# Which of the films that contain magnesium has the wanted work function

The task is to find, among 14 films that contain magnesium, one whose work function is 2.58 eV, within 0.09 eV. I calculate candidates one by one with PBE in VASP 6.6.1.

The table below lists the mean nearest-neighbour distance of each candidate from earlier calculations.

\begin{tabular}{lrrr}
\hline
candidate & crystal structure & film & mean nearest-neighbour distance (Å) \\
\hline
MgCuSn(110) & half-Heusler & 11.0 Å & 2.6706 \\
MgW(100) & Cmmm & 6.7 Å & 2.6834 \\
BaSrMg2(010) & Cm & 4.1 Å & 3.4270 \\
Mg4ZnPd(100) & C2/m & 20.2 Å & 2.7671 \\
MgNiBi(110) & half-Heusler & 8.9 Å & 2.6253 \\
Mg4CdAg5(110) & P4/mmm & 9.5 Å & 2.8600 \\
MgFeB4(11-20) & P6/mmm & 6.0 Å & 1.9043 \\
Mg6Si5Pb4(110) & – & 11 Å, Pb at the surface & 2.7523 \\
MgAlPd2(110) & – & 9 Å, Al at the surface & 2.6524 \\
MgPtO2(11-20) & R-3m & 7.4 Å & 1.9547 \\
CaMg(11-20) & – & 7 Å, Ca at the surface & 3.3131 \\
Mg3Zn2O5(100) & C2/m & 13.1 Å & 2.0316 \\
YMg(110) & CsCl type & 10.8 Å & 3.2479 \\
MgCd3(0001) & P6\_3/mmc & 12.6 Å & 3.1486 \\
\hline
\end{tabular}

Earlier results for films that contain magnesium show that those with a larger mean nearest-neighbour distance mostly have a smaller work function, and I use that to guide the choice.

1. First comes MgW(100). Its work function is 3.63 eV.
2. Too high, so I move to a larger mean nearest-neighbour distance. CaMg(11-20) has 3.3131 Å and comes out at 2.63 eV.

This lies within the tolerance, so the search ends with this crystal after two runs.